## Search for an electron affinity target among films that contain oxygen

Among 14 films that contain oxygen, a crystal is sought whose electron affinity is 4.82 eV ± 0.10 eV. Candidates are calculated one by one with PW91 in SIESTA. Before the calculations reported here, each structure was relaxed using PBEsol. Earlier calculations give the following values of band gap for the candidates.

```
candidate       crystal structure                    film  band gap (eV)
MgZnO2(100)                Pmn2_1                   4.9 Å           2.42
MnO2(001)                    Pnma                   7.0 Å           0.50
V2Zn2O7(110)                 C2/m                  10.1 Å           2.34
V2O5(010)                    Pmmn                   5.8 Å           1.59
Si4SbN3O2(110)                  –  9 Å, Sb at the surface           0.68
Ga2O3(100)                   C2/m                   6.0 Å           2.21
Sr2ZrHfO6(100)               I4/m                  11.5 Å           3.87
HfSnO4(100)                  Cmmm                   6.8 Å           1.77
PbCO3(010)                      –   8 Å, O at the surface           3.52
HfO2(001)                  P2_1/c                   5.2 Å           4.29
VSnO4(100)                   Cmmm                   6.5 Å           0.49
LiAlO2(001)              P4_12_12                   4.7 Å           3.57
ZrTiO4(110)                  C2/m                   3.6 Å           3.66
Ba2LaTaO6(010)               C2/m                   9.1 Å           2.34
```

The choice is guided by earlier results for films that contain oxygen, in which a larger band gap was mostly accompanied by a smaller electron affinity. MnO2(001) is calculated first. Its electron affinity is 5.85 eV. Since the value lies above the target, V2O5(010) is chosen for its larger band gap of 1.59 eV. It yields 4.84 eV. This is the crystal sought. The search is complete after two runs.